Of 10 films that contain nitrogen, we looked for one with an ionisation energy of 5.58 eV to within 0.08 eV, calculating the ionisation energy with LDA in Quantum ESPRESSO for one candidate at a time. Before these calculations, the crystal structures were relaxed with PBE. The table below lists the band gap of each candidate from earlier calculations.

| candidate | crystal structure | film | band gap (eV) |
|---|---|---|---|
| Al3PN2(110) | Cmc2_1 | 15.1 Å | 2.261 |
| GaAlN2(11-20) | P3m1 | 9.5 Å | 2.212 |
| Al2BN3(100) | Cmc2_1 | 13.4 Å | 2.905 |
| CdSiN2(11-20) | R3m | 9.5 Å | 0.349 |
| Sc2AlIn2N5(010) | Imm2 | 9.2 Å | 0.959 |
| Ge15As2N18(0001) | – | 8 Å, As at the surface | 0.844 |
| MgAl2N2(11-20) | R-3m | 9.1 Å | 0.823 |
| Sc2GaN3(10-10) | P-3m1 | 5.5 Å | 1.946 |
| Si2CN4(100) | Aea2 | 13.8 Å | 3.649 |
| Al5In2N7(0001) | – | 15 Å, In at the surface | 0.380 |

Earlier results for films that contain nitrogen showed that those with a larger band gap mostly had a higher ionisation energy, and this guided the choice.

The ionisation energy of Ge15As2N18(0001), the first candidate, was 5.77 eV.

This was too high, so the next candidate had a smaller band gap: Al5In2N7(0001), at 0.380 eV. It gave 2.97 eV.

A linear estimate from the last two results gave a band gap of about 0.813 eV. The closest remaining candidate was MgAl2N2(11-20) (0.823 eV), which gave 4.26 eV.

The search closed after three runs without a result. Judged by the values obtained and the rule guiding the search, the band gap sought lay between 0.823 eV and 0.844 eV. None of the candidates not yet computed fell within those limits. The closest value was 5.77 eV, for Ge15As2N18(0001).